## Finding the pressure that gives Mg4CBr4 (I4/mmm) a chosen band gap

For Mg4CBr4 (I4/mmm), the band gap is to reach 1.001 eV, within 0.020 eV. The pressure needed for this is found with PBE calculations in Quantum ESPRESSO 7.5. The calculations cover only the settings 0, 1.5, 3 and 6 GPa.

The first setting is 6 GPa. It gives 1.233 eV. Too high a result at the end of the range leaves only one direction open. The first run gave such a result. The next run therefore uses 1.5 GPa. It yields 0.995 eV. With this, the target is reached. Two runs were needed in total. Between the runs, an interpolation gives 1.61 GPa as the setting for exactly 1.001 eV.